This page records a search for the biaxial strain in the (001) plane that brings the in-plane stress of ZnCdPb6Se8 (P2/m) to −2.145 GPa (tolerance 0.200 GPa), using PBE as implemented in GPAW 26.7.0. Results can be obtained at -3, -1.5, +1.5 and +3 %, but not at intermediate or further settings.

The first run, at −1.5 %, gives −0.943 GPa. So far the value is too high. It is known that more stretching needs more tensile stress. The search therefore continues with −3 %, and the result is −2.046 GPa. The tolerance is satisfied with this run, which concludes the search after two runs.